## Finding the thickness of a film with (101) faces that gives GeO2 (rutile) a chosen mean nearest-neighbour distance

Calculations with PET-OMAD-S, run in UPET, can tell us at which thickness of a film with (101) faces the mean nearest-neighbour distance of GeO2 (rutile) comes to 1.8325 Å, within a tolerance of 0.0040 Å. The calculations can only be carried out at a fixed set of settings, namely 4.8, 7.3, 9.7 and 12.1 Å.

A first calculation at 4.8 Å yields 1.7457 Å. The first run already used a setting at one end of the available range, and its result came out too low. That leaves only settings on one side to try, so the next run uses 7.3 Å. It gives 1.7928 Å.

The result has moved toward the target but has not reached it, so we continue to 9.7 Å and get 1.8168 Å. Still short of the target, we push on to 12.1 Å. The run there yields 1.8311 Å. With this, the target of 1.8325 Å is met within the tolerance, and no further runs are needed.

For reference, all the runs mentioned so far are collected here in the order they were made.

```
thickness (Å),mean nearest-neighbour distance (Å)
4.8,1.7457
7.3,1.7928
9.7,1.8168
12.1,1.8311
```